# Tuning the mean nearest-neighbour distance of Cu2SnS3 (Cc) by biaxial strain in the (001) plane

This section describes a search for the biaxial strain in the (001) plane that brings the mean nearest-neighbour distance of Cu2SnS3 (Cc) to 2.325 Å, with a tolerance of 0.002 Å. All runs use r2SCAN in VASP. Calculations can be performed only at -2.4, -1.2, 0, +1.2 and +2.4 %.

At 0 %, a value of 2.313 Å is obtained in the first run.

The value obtained so far is too low. Since stretching a crystal usually moves its atoms apart, the next run is made with +2.4 %, which gives 2.337 Å.

A straight line through the last two runs reaches the target at about +1.2 %. The nearest available setting, +1.2 %, is used next and gives 2.325 Å.

The search therefore ends, the target of 2.325 Å having been reached within the tolerance after three runs.

The runs described in this section are collected below in the sequence in which they were made.

| strain (%) | mean nearest-neighbour distance (Å) |
|---|---|
| 0 | 2.313 |
| 2.4 | 2.337 |
| 1.2 | 2.325 |